## Finding the biaxial strain in the (100) plane that gives NbWMoS6 (Cm) a wanted volume per atom

Question: at what biaxial strain in the (100) plane is the volume per atom of NbWMoS6 (Cm) equal to 16.82 Å³, within 0.02 Å³? Method: GFN1-xTB calculations with tblite. Only the settings -1, 0, +1 and +2 % are available for runs.

Start with 0 %: the result is 16.68 Å³.

The current value is too low. Since stretching a crystal usually gives it more volume, we choose +1 %, and the result is 16.82 Å³. This is within the tolerance, so the search stops here.